The task is to find the biaxial strain in the (010) plane that gives GaIn2N3 (Cm) a minimum direct gap of 0.231 eV, to within 0.007 eV. The runs use PBEsol in Quantum ESPRESSO. Calculations are available only at the following settings: -1.5, -1, -0.5 and 0 %.

Starting at 0 %, the run gives 0.177 eV. Starting at an extreme setting gave a value below the target. The remaining candidates therefore all lie on one side, and −1 % is tried next. The result is 0.289 eV. The linear estimate from the last two runs is about −0.48 %. We take −0.5 %, the nearest setting available, and obtain 0.234 eV. That falls within the tolerance, which ends the search. It took three runs in total.